At which share of Si replaced by Ge does the mean nearest-neighbour distance of Si (Ia-3) come to 2.443 Å, within 0.006 Å? This is determined with LDA in SIESTA 5.4.2. No settings other than 0, 25, 62.5, 87.5 and 100 % were considered in the runs.

The search is started at 87.5 %, which gives 2.427 Å. The value falls short of the target, but the direction of change cannot be told from a single run. A further run at 25 % gives 2.353 Å.

The last step went the wrong way, so 100 %, on the other side, is tried next. It gives 2.446 Å. With this, the tolerance is satisfied. In total, three runs were made.